The transverse strain of Al3As2P (Imm2) depends on the strain along [010] under uniaxial stress. Using PET-OMAD-S in UPET, we search for the setting that brings it to 0.536 %, within 0.050 %. Runs are available at -2, -1, +1 and +2 % and at no other settings.

A first calculation is made at -1 %. The result is 0.266 %.
It is known that a crystal that is stretched in one direction usually shrinks across it. With the present value too low, the search therefore continues with -2 %, and the result is 0.530 %.
With this value the target of 0.536 % is met within the tolerance, and the search is finished.